### Finding a crystal with a set ionisation energy among films with (001) faces

The task was to find, among 11 films with (001) faces, one whose ionisation energy was 4.682 eV within 0.200 eV. Candidates were calculated one at a time with PBEsol in VASP. All structures had first been relaxed with PBE.

Each candidate's band gap, taken from earlier calculations, is given in the table.

```json
[
  {"candidate": "PdTe2(001)", "crystal structure": "Pa-3", "film": "6.8 Å", "band gap (eV)": 0.2},
  {"candidate": "MgF2(001)", "crystal structure": "Pa-3", "film": "10.0 Å", "band gap (eV)": 5.3},
  {"candidate": "ScTaO4(001)", "crystal structure": "P2/c", "film": "10.3 Å", "band gap (eV)": 3.3},
  {"candidate": "TiCu4S4(001)", "crystal structure": "I-42m", "film": "21.4 Å", "band gap (eV)": 0.9},
  {"candidate": "SiGe(001)", "crystal structure": "Pmma", "film": "22.4 Å, H-capped", "band gap (eV)": 0.6},
  {"candidate": "GeTe(001)", "crystal structure": "Pnma", "film": "8.5 Å", "band gap (eV)": 0.6},
  {"candidate": "CaMoO4(001)", "crystal structure": "I4_1/a", "film": "5.8 Å", "band gap (eV)": 3.6},
  {"candidate": "PbS(001)", "crystal structure": "rock salt", "film": "15.0 Å", "band gap (eV)": 0.8},
  {"candidate": "Mg2ZnO3(001)", "crystal structure": "Immm", "film": "18.1 Å", "band gap (eV)": 1.4},
  {"candidate": "GeSnO4(001)", "crystal structure": "P2_1/c", "film": "10.3 Å", "band gap (eV)": 1.0},
  {"candidate": "AlPO4(001)", "crystal structure": "P2_1", "film": "4.5 Å", "band gap (eV)": 5.5}
]
```

In earlier results for films with (001) faces, the ionisation energy was mostly higher when the band gap was larger. The candidates were chosen with this in mind.

The first candidate was TiCu4S4(001), with an ionisation energy of 5.599 eV. Too high: the next choice was SiGe(001), whose band gap was smaller at 0.6 eV. The result was 4.522 eV. This crystal was the one sought, which ended the search.